Screening crystals of four elements for a set minimum direct gap

The task: find, among 9 crystals of four elements, a crystal whose minimum direct gap comes within 0.100 eV of 3.583 eV. VASP computes one candidate after the other with OFR2. The structures come from an earlier relaxation with HSE06.

The mean atomic mass of every candidate is already known, as the table below lists.

| candidate | mean atomic mass (u) |
|---|---|
| Sc3Ga3WO12 (R3) | 37.89 |
| Y3Sc2InN6 (C2/m) | 46.29 |
| ZnGaAgSe3 (Cm) | 79.98 |
| Be2Cd3Se4S (I-4m2) | 70.32 |
| Sc3In3WO12 (R3) | 45.01 |
| Y3Sc2GaN6 (C2/m) | 42.53 |
| AlGa3Ag4Se8 (C2) | 81.21 |
| ZnAlNO (Pca2_1) | 30.59 |
| Sc3Al3WO12 (R3) | 31.14 |

Earlier results for crystals of four elements show that those with a higher mean atomic mass mostly have a smaller minimum direct gap. This trend guides the choice of candidates. Be2Cd3Se4S goes first, with a minimum direct gap of 1.171 eV. Since the value lies below the target, we choose Sc3Ga3WO12 for its lower mean atomic mass, 37.89 u. Its result is 3.534 eV. That matches the target of 3.583 eV, and the search ends after two runs.